Question: what biaxial strain in the (0001) plane gives Ga3InSe2S2 (P3m1) a minimum direct gap of 3.03 eV, within 0.03 eV? The runs below use PBE0 as implemented in VASP 6.6.1. The crystal structures were relaxed beforehand with PBE+D3(BJ). I can run calculations only at the following settings: -2.25, -1.5, -0.75 and 0 %.

My first run is at 0 %. It gives 2.50 eV.

My first run used the setting at one end of the range, and its result came out too low. That leaves only settings on one side, so I ran -1.5 % next, which gives 2.86 eV.

Drawing a straight line through the last two results puts the target near -2.21 %. At -2.25 %, the nearest setting, I obtain 3.04 eV.

The value is close enough to 3.03 eV, so I end the search after three runs.